Here we search for the strain along [001] under uniaxial stress that gives Si (diamond) a volume per atom of 20.59 Å³, with a tolerance of 0.02 Å³, by running PBE calculations in VASP 6.6.1. Runs are available at -1.6, -0.8, 0, +0.8 and +1.6 % and at no other settings.

To begin, we try 0 %. The result is 20.44 Å³. Our current value is too low. Because stretching a crystal usually gives it more volume, the next run uses +1.6 %, and the result is 20.59 Å³. That is within the tolerance, and no further runs are needed.